The task is to find the biaxial strain in the (001) plane at which SiSn (C2/c) has a density of 4.542 g/cm³, give or take 0.005 g/cm³. We use r2SCAN in VASP and try one setting after another. Only -1, -0.5, 0, +0.5 and +1 % are available as settings for the runs, and any answer must be chosen from among them.

A first run at +0.5 % gives us 4.518 g/cm³. With a value that is too low, we can use what physics tells us to pick the next setting. In this case stretching a crystal usually lowers its density, which points toward −0.5 %, and that setting gives 4.570 g/cm³. A linear estimate from the last two runs points to roughly +0.04 %. The nearest setting we can use is 0 %, which gives 4.544 g/cm³. This is close enough to 4.542 g/cm³ to count as a match, so no further runs are needed. In total we made three runs.